Which of 10 crystals of space group P-3m1 that contain sulfur has a shear modulus of 33 GPa, within 1 GPa? The shear modulus is calculated for one candidate at a time with rev-vdW-DF2 in VASP 6.6.1.

The table below summarises the formation energy for each candidate, taken from earlier calculations.

| candidate | formation energy (eV/atom) |
|---|---|
| HfSnSe2S2 | -0.9302 |
| Zr2Se3S | -1.4516 |
| Mg2Ga2Te2S3 | -0.9480 |
| Mg2In2Te2S3 | -0.8618 |
| ZrSeS | -1.3610 |
| Zr2TiVS8 | -1.4209 |
| MgPb2S3 | -0.9397 |
| Mg2Al2Te2S3 | -1.0838 |
| TiTaS4 | -1.3296 |
| Sr2MgS3 | -2.0389 |

The choice of candidates is guided by a trend seen in earlier results for crystals of space group P-3m1 that contain sulfur: where the formation energy is higher, the shear modulus is mostly lower.

1. The first run is for HfSnSe2S2 and gives 23 GPa.
2. Because the last result falls short of the target, Zr2Se3S is taken next for its lower formation energy of -1.4516 eV/atom. Its result is 24 GPa.
3. The result lies below the target, which points to a lower formation energy. The next candidate is Sr2MgS3, with -2.0389 eV/atom, and it gives 33 GPa.

The result matches the target of 33 GPa within the tolerance, and this crystal is the one sought. The search ends after three runs.